### Films with (11-20) faces that contain tellurium with a prescribed ionisation energy

Among 10 films with (11-20) faces that contain tellurium, we look for one with an ionisation energy of 5.278 eV, to within 0.040 eV. Candidates are calculated one after another with PBE in Quantum ESPRESSO. The table gives the band gap of the candidates, taken from earlier calculations.

| candidate | crystal structure | film | band gap (eV) |
|---|---|---|---|
| SnPb2TeS2(11-20) | P3m1 | 8.7 Å | 0.98 |
| InCuTe2(11-20) | P3m1 | 8.8 Å | 0.26 |
| CdHgTeSe(11-20) | R3m | 6.8 Å | 1.05 |
| SnPbTeSe(11-20) | R3m | 4.5 Å | 1.16 |
| CdPbTeSe(11-20) | R3m | 4.4 Å | 2.01 |
| Mg2ZnHgTe4(11-20) | R3m | 4.6 Å | 2.12 |
| Zn5Te3Se2(11-20) | R3m | 8.5 Å | 1.68 |
| BeCdHgTe3(11-20) | P3m1 | 6.7 Å | 1.33 |
| MgZn4Te5(11-20) | R3m | 8.8 Å | 1.84 |
| Zn2TeSe(11-20) | P3m1 | 4.2 Å | 2.65 |

Earlier results for films with (11-20) faces that contain tellurium show that those with a larger band gap mostly have a higher ionisation energy. This guides the choice of the next candidate.

The first candidate is Mg2ZnHgTe4(11-20). Its ionisation energy comes out at 5.559 eV.

To lower the result, Zn5Te3Se2(11-20) is taken next, with a smaller band gap of 1.68 eV. It gives 5.384 eV.

From the last two results, a straight line places the target near a band gap of 1.41 eV. Nearest among those left: BeCdHgTe3(11-20) (1.33 eV). Result: 5.251 eV.

This crystal meets the target 5.278 eV within the tolerance, so it is the one sought. The search ends after three runs.